Tuning the band gap of KLaTi2O6 (Pmm2) through the strain along [001] under uniaxial stress

In this exercise we ask at which strain along [001] under uniaxial stress the band gap of KLaTi2O6 (Pmm2) reaches 2.039 eV, within 0.020 eV. We answer the question with PBE calculations in SIESTA 5.4.2. The set of possible settings is fixed: runs can be made at -2.4, -1.2, 0, +1.2 and +2.4 %, but not at any other value.

We begin with a run at 0 %, which gives 2.119 eV. Because the result is too high and a single run says nothing about the direction, we add a run at −2.4 %. The result is 1.855 eV. Fitting a straight line through the last two runs, we expect the target at about −0.7 %, so the next run is at −1.2 %, the nearest possible setting. It gives 2.027 eV. The result is within the accepted tolerance, so we can stop.

For reference, all of these runs are collected in the following table in the order they were made.

| strain (%) | band gap (eV) |
|---|---|
| 0 | 2.119 |
| −2.4 | 1.855 |
| −1.2 | 2.027 |